ZnS (zinc blende): transverse strain against strain along [110] under uniaxial stress

At what strain along [110] under uniaxial stress does the transverse strain of ZnS (zinc blende) reach -0.18 %, within 0.03 %? To be settled by WC calculations in SIESTA 5.4.2. Only -1, -0.5, +0.5 and +1 % can be run, and nothing else is available.

Run 1, at +1 %, gives -0.33 %. -0.5 % next, because the value is too low and a crystal that is stretched in one direction usually shrinks across it. Result: 0.15 %. A straight line through the last two runs reaches the target at about +0.53 %. Nearest available setting is +0.5 %, which gives -0.17 %. This is close enough to -0.18 %, so the search ends here, after three runs.